### Search among crystals that contain hafnium for a set transverse speed of sound

This entry records a search among 9 crystals that contain hafnium for one with a transverse speed of sound of 3.611 km/s, within 0.040 km/s. Candidates are calculated one after another with MACE-MPA-0, using MACE.

Previously calculated values of the volume per atom are as follows for each candidate.

| candidate | structure | volume per atom (Å³) |
|---|---|---|
| HfNbPb2O6 | I4mm | 14.5 |
| HfCo3C2 | P6/mmm | 9.5 |
| Hf4CN3 | Pm-3m | 11.7 |
| HfVO4 | P2_1/c | 11.6 |
| HfNb2NiSi4 | Pm | 15.0 |
| MgHfAl2O6 | R3 | 10.0 |
| Hf6CN5 | C2/m | 11.7 |
| Hf2Si2SO7 | Cm | 12.6 |
| BaHf2PbO6 | Pmm2 | 14.8 |

Candidates are picked using a trend seen in earlier results for crystals that contain hafnium, where a larger volume per atom mostly goes with a lower transverse speed of sound.

1. The first calculation, for HfVO4, gives a transverse speed of sound of 3.684 km/s.
2. The result exceeds the target, so a crystal with a larger volume per atom is needed. Hf4CN3, with 11.7 Å³, gives 3.594 km/s.

The search is complete after two runs, as this is the crystal sought.